The aim is to find, among 10 crystals that contain tin, one with a maximum zone-centre phonon frequency without LO shift of 242.47 cm⁻¹, within 20.00 cm⁻¹. Candidates are calculated one by one with MACE-MPA-0 in MACE 0.3.16. Earlier calculations provide these bulk moduli for the candidates:

| candidate | bulk modulus (GPa) |
|---|---|
| CsSnI2Cl (P4/mmm) | 18.1 |
| CdSnO3 (Pca2_1) | 140.8 |
| NaLaSn2O6 (Pmm2) | 144.9 |
| GeSnS2 (R-3m) | 65.1 |
| In2Au2Sn (P-3m1) | 45.6 |
| Hf4SnO10 (C2/m) | 247.2 |
| Si5Ge5Sn2 (Pm) | 72.1 |
| Ni6Sn2BiSb (Pmm2) | 113.6 |
| Ni3Cu2Sn2 (C2/m) | 85.1 |
| CoPdSn4 (P4/mmm) | 79.4 |

Within crystals that contain tin, earlier results indicate that the maximum zone-centre phonon frequency without LO shift is mostly higher where the bulk modulus is higher. This guides which candidate comes next. The search starts with CsSnI2Cl, which gives 57.31 cm⁻¹. Too low, so the search moves to a higher bulk modulus and takes Si5Ge5Sn2 (72.1 GPa), which yields 378.93 cm⁻¹. Drawing a straight line through the two latest points gives a bulk modulus near 49.2 GPa, so In2Au2Sn (45.6 GPa) is next. It gives 120.64 cm⁻¹. Linear estimate: a bulk modulus of about 58.1 GPa. Nearest remaining candidate: GeSnS2, at 65.1 GPa, giving 235.37 cm⁻¹. The search ends here. This crystal meets the target of 242.47 cm⁻¹.